GaIn3Te2Se2 (F222): adjusting pressure to reach a set density

To find the pressure at which the density of GaIn3Te2Se2 (F222) comes to 6.024 g/cm³ within 0.040 g/cm³, we ran r2SCAN calculations in VASP 6.6.1. Only the settings 0, 1.5, 3 and 4.5 GPa were available for the runs.

The search began at 4.5 GPa. The result was 6.566 g/cm³. Because pressure raises the density and the last result was too high, the next setting followed directly: 1.5 GPa. Its run gave 6.045 g/cm³. With that, the target was met and the search was closed.